Finding a target maximum zone-centre phonon frequency without LO shift among crystals of space group R3m that contain oxygen

Using VASP with PBEsol, we calculate the maximum zone-centre phonon frequency without LO shift of 11 crystals of space group R3m that contain oxygen one at a time, until one reaches 741.72 cm⁻¹ within 8.00 cm⁻¹.

From earlier calculations, the mean nearest-neighbour distance of each candidate is already known. The values are listed below.

```
candidate  mean nearest-neighbour distance (Å)
AgAsO3                                    1.82
CaAlInO4                                  2.00
SrZrO2                                    2.13
LuScO3                                    2.07
ZnSnO2                                    2.08
AlGaHgO4                                  1.96
Ga2CdO4                                   1.96
AlGaCO                                    1.93
MgZn2CdO4                                 1.99
InGaZnO4                                  1.98
GaAsO3                                    1.85
```

Earlier results for crystals of space group R3m that contain oxygen show that those with a larger mean nearest-neighbour distance mostly have a lower maximum zone-centre phonon frequency without LO shift. We use this to guide the choice of candidates. The calculation for MgZn2CdO4 comes first and gives 595.78 cm⁻¹. That lies below the target, so we look for a smaller mean nearest-neighbour distance. The choice is GaAsO3, whose mean nearest-neighbour distance is 1.85 Å, and the result is 746.12 cm⁻¹. With this, the target of 741.72 cm⁻¹ is met, and the search among the crystals ends.